Task: find the pressure that brings the volume per atom of Ga3AlAs4 (Amm2) to 21.446 Å³. The result may deviate by 0.100 Å³. We compute with PET-OMat-S in UPET. We can run the calculation at 0, 2, 4, 6 and 8 GPa, and at no other setting.

A run at 0 GPa comes first. It returns 23.747 Å³. The value so far is too high. We know that pressure lowers the volume per atom. The next setting is therefore 4 GPa. It gives 22.428 Å³.

The direction was right, the step too short. We go on to 6 GPa. The value is 21.895 Å³. A straight line through the last two runs reaches the target at about 7.7 GPa. The nearest available setting is 8 GPa. It gives 21.425 Å³. This matches the target of 21.446 Å³ within the tolerance. The search ends after four runs.

Each run described above appears once in the next table. The rows follow the order of the calculations.

```
pressure (GPa)  volume per atom (Å³)
0                             23.747
4                             22.428
6                             21.895
8                             21.425
```